We look among 10 crystals of space group P3m1 that contain sulfur for one with a minimum direct gap of 0.47 eV, within 0.05 eV. Each candidate is calculated separately with optB86b-vdW in VASP 6.6.1. The crystal structures had been relaxed with PBE+D3(BJ) before these calculations. The table lists the mean atomic mass of the candidates, which is known in advance.

| candidate | mean atomic mass (u) |
|---|---|
| Mo2SeS3 | 61.18 |
| In8Se7S | 93.96 |
| Sn4SeS7 | 64.85 |
| Ga8Se7S | 71.42 |
| SnSeS | 76.58 |
| LiScS2 | 29.00 |
| Ga4Se3S | 68.48 |
| Al8Se7S | 50.04 |
| TiSn2Se3S3 | 68.71 |
| Ga4Te2SeS | 80.64 |

Earlier results for crystals of space group P3m1 that contain sulfur show that those with a higher mean atomic mass mostly have a smaller minimum direct gap. We use this to decide which candidate to try next. For Ga8Se7S, the first crystal we calculate, the minimum direct gap is 0.72 eV. That is too high, so the next candidate has a higher mean atomic mass: Ga4Te2SeS, with 80.64 u. It gives 0.47 eV. The search ends here, since this is the crystal we wanted.